### Searching crystals of space group Pmn2_1 for a wanted bulk modulus

Here we have 11 crystals of space group Pmn2_1, and we want the one whose bulk modulus is 28.13 GPa, give or take 6.00 GPa. The bulk modulus of each candidate gets calculated with PET-MAD-S 1.6 in UPET, one after the other.

So we start from what earlier calculations give for the volume per atom of each candidate:

| candidate | volume per atom (Å³) |
|---|---|
| IrBiS | 20.61 |
| RuWP2 | 13.95 |
| Ga2InSbAsP | 25.45 |
| AlCd2AgS4 | 23.27 |
| IrAsS | 16.96 |
| ZrTiSi2 | 16.27 |
| HfTiN | 13.77 |
| Ga2AsCl | 26.68 |
| IrSbS | 19.50 |
| CsRbBa2I6 | 48.79 |
| ZnHgS2 | 22.59 |

Here is what guides the choice: among crystals of space group Pmn2_1, a larger volume per atom mostly goes with a lower bulk modulus, going by earlier results. Our first calculation is for RuWP2, which comes to 181.62 GPa. The value is too high. A crystal with a larger volume per atom is taken next, CsRbBa2I6 (48.79 Å³), and gives 12.19 GPa. Below the target. Next is Ga2InSbAsP, whose volume per atom is smaller at 25.45 Å³, giving 57.84 GPa. The result exceeds the target, and the search turns to a larger volume per atom. The choice is Ga2AsCl, at 26.68 Å³, which yields 29.83 GPa. So the search is over, since this crystal is the one being looked for.